Searching among crystals of four elements for a given mean nearest-neighbour distance

Using revPBE in VASP 6.6.1, we calculate the mean nearest-neighbour distance of one candidate after another from 11 crystals of four elements until one comes within 0.0300 Å of 2.2375 Å. The mean atomic mass is already known for every candidate and is listed in the table below.

| candidate | structure | mean atomic mass (u) |
|---|---|---|
| Zn2PbSe2S | P-3m1 | 87.99 |
| SnPbBiP | R3m | 141.47 |
| Ba3MgNb2O9 | P-3m1 | 51.07 |
| Hf2Si2PCl | P4mm | 79.93 |
| Sr2HfSnO6 | Fm-3m | 56.84 |
| ZrSi3Ge2N8 | R-3m | 30.91 |
| Zr2Si3GeN8 | R-3m | 32.24 |
| Sr2ZrGeO6 | Fm-3m | 43.51 |
| Sr2TiGeO6 | Fm-3m | 39.17 |
| Sr2HfGeO6 | Fm-3m | 52.24 |
| Ba2NbInO6 | P4/mmm | 57.84 |

Since earlier results for crystals of four elements show the mean nearest-neighbour distance mostly to be larger when the mean atomic mass is higher, the candidates are chosen with this in mind.

First, ZrSi3Ge2N8 is calculated, giving 1.9225 Å. Since the value falls short of the target, the next candidate should have a higher mean atomic mass. This is Ba2NbInO6, at 57.84 u, which yields 2.2270 Å. Since this agrees with 2.2375 Å, the crystal sought has been found, after two runs.